The goal is a crystal with a minimum direct gap of 1.8 eV, within 0.2 eV. The candidates are 13 crystals that contain aluminium. We compute them one after another with HSE06@PBE in GPAW. The crystal structures were relaxed beforehand with PBE.

Each candidate is listed with its known mean atomic mass.

<table>
<tr><th>candidate</th><th>structure</th><th>mean atomic mass (u)</th></tr>
<tr><td>Y3AlO6</td><td>R3</td><td>39.0</td></tr>
<tr><td>LiAlSn2P4</td><td>I-4</td><td>49.4</td></tr>
<tr><td>ZnAl2Se4</td><td>spinel</td><td>62.2</td></tr>
<tr><td>ZnAl4CdO8</td><td>F-43m</td><td>29.6</td></tr>
<tr><td>Al2Ga3InN6</td><td>Cm</td><td>38.5</td></tr>
<tr><td>Al4In3As2P5</td><td>Cm</td><td>54.1</td></tr>
<tr><td>HfAl2CdO6</td><td>P-3m1</td><td>44.1</td></tr>
<tr><td>AlBiO3</td><td>C2/m</td><td>56.8</td></tr>
<tr><td>Al3BN4</td><td>P-43m</td><td>18.5</td></tr>
<tr><td>SrZrAl6O12</td><td>C2</td><td>26.6</td></tr>
<tr><td>Al2In3BP6</td><td>Cm</td><td>49.6</td></tr>
<tr><td>LiAlO2</td><td>P6_3/mmc</td><td>16.5</td></tr>
<tr><td>AlIn3AsP3</td><td>R3m</td><td>67.4</td></tr>
</table>

Among crystals that contain aluminium, those with a higher mean atomic mass mostly have a smaller minimum direct gap, according to earlier results. The search uses this trend. The search begins with Al2In3BP6. Its minimum direct gap is 1.3 eV. Since the value is below the target, we try HfAl2CdO6, with a lower mean atomic mass of 44.1 u. This gives 3.4 eV. We draw a straight line through the last two results. It places the target near a mean atomic mass of 48.3 u. The nearest remaining candidate, LiAlSn2P4 at 49.4 u, gives 1.8 eV. It matches 1.8 eV within the tolerance. The search ends after three runs.